Among 14 crystals of space group P2/m, one with a maximum zone-centre phonon frequency without LO shift of 248.3 cm⁻¹, within 6.0 cm⁻¹, is sought. Calculations use PBE+D3(BJ) in VASP 6.6.1, for one candidate at a time.

Earlier calculations give the volume per atom of each candidate. The table lists these values.

```
candidate,volume per atom (Å³)
HfSnS4,22.2
TaAlTe4,27.1
Mg2Br3Cl,25.4
ZrHfS4,21.7
PtSnS4,20.0
CaMgCl4,24.8
TaSbBr8,31.3
HfNbS4,19.7
ZrSnS4,22.3
ScAgBr4,28.2
MgZnH4O4,8.0
CaCdI4,37.4
HfTiS4,19.8
MnPbI2Cl2,31.5
```

Earlier work on crystals of space group P2/m shows a trend. A larger volume per atom mostly comes with a lower maximum zone-centre phonon frequency without LO shift. The next candidate is chosen with this in mind.

We start with MgZnH4O4. The calculated maximum zone-centre phonon frequency without LO shift is 3719.9 cm⁻¹. Since the result is too high, CaCdI4 comes next. Its volume per atom of 37.4 Å³ is larger. The calculation gives 202.3 cm⁻¹. Since the result is too low, MnPbI2Cl2 comes next. Its volume per atom of 31.5 Å³ is smaller. The calculation gives 199.2 cm⁻¹. The calculation for MnPbI2Cl2 moved away from the target. So the rule based on the volume per atom does not always hold. The search proceeds. Since the result is too low, ScAgBr4 comes next. Its volume per atom of 28.2 Å³ is smaller. The calculation gives 261.1 cm⁻¹. This is too high. So a crystal with a larger volume per atom is next: TaSbBr8, with a volume per atom of 31.3 Å³. It gives 245.1 cm⁻¹. This crystal meets the target of 248.3 cm⁻¹. No more candidates need testing.